### Finding the pressure at which W3MoO12 (I4mm) reaches a target volume per atom

To locate the pressure at which W3MoO12 (I4mm) attains a volume per atom of 13.651 Å³ within 0.040 Å³, we performed HSE06 calculations in VASP 6.6.1 at several settings. Only the settings 0, 3, 6, 9 and 12 GPa are admissible in the runs, which means that the search proceeds over these values alone.

The first run, at 0 GPa, gives 13.923 Å³. As the current result is too high and pressure lowers the volume per atom, the search continues on the side this indicates, with 6 GPa. That run gives 13.418 Å³. A linear estimate based on the two latest runs puts the target near 3.2 GPa. Running at 3 GPa, the nearest available setting, we obtain 13.639 Å³. With this value inside the tolerance, the search is complete after three runs.